Which of the sheets that contain selenium reaches a target electron affinity

Which of 8 sheets that contain selenium has an electron affinity of 4.719 eV, within 0.050 eV? The electron affinity is calculated for one candidate at a time, with LDA in VASP 6.6.1. These calculations start from structures that had already been relaxed with r2SCAN+D3(BJ).

Below, the band gap of each candidate is given as found in earlier calculations.

| candidate | form | band gap (eV) |
|---|---|---|
| Sn2SeS3 | single layer | 0.86 |
| Ga4TeSe3 | 2 layers | 1.13 |
| MoSeS | single layer | 1.58 |
| In2SeS | 3 layers | 1.48 |
| GaSe | 3 layers | 1.19 |
| Zr3Se2S4 | single layer | 0.84 |
| GaIn2Se3 | 2 layers | 1.04 |
| ZrHf3Se3S5 | single layer | 0.62 |

Within sheets that contain selenium, those with a larger band gap have mostly shown a smaller electron affinity in earlier results, and this guides the search. We start with MoSeS, which gives 4.269 eV. The value falls short of the target, so the next choice is In2SeS, whose band gap is smaller at 1.48 eV. Its result is 4.285 eV. To bring the value up, the search moves to a smaller band gap. With 1.19 eV, GaSe is chosen, and it gives 4.328 eV. Too low. A smaller band gap should help, so GaIn2Se3 (1.04 eV) comes next and yields 4.746 eV. The result is close enough to 4.719 eV, so this crystal is the one the search was looking for.